# Which strain along [0001] under uniaxial stress brings Ti2AlC (P6_3/mmc) to the wanted density

At which strain along [0001] under uniaxial stress does Ti2AlC (P6_3/mmc) reach a density of 4.087 g/cm³, within 0.005 g/cm³? I worked this out with r2SCAN calculations in VASP 6.6.1. Only -2, -1, 0, +1 and +2 % are available as settings for these runs.

The run at 0 % came first, with 4.030 g/cm³.

With the current value too low, and given that stretching a crystal usually lowers its density, the sensible next step was -1 %. It produced 4.058 g/cm³.

From a linear estimate through the last two runs, the target should be at about -2.0 %. At -2 %, the nearest available setting, the result was 4.084 g/cm³.

Since that falls inside the tolerance, no further runs were needed. In total it took three runs.

I have put every run mentioned above into the table below, listed in the order they were carried out.

```
strain (%)	density (g/cm³)
0	4.030
-1	4.058
-2	4.084
```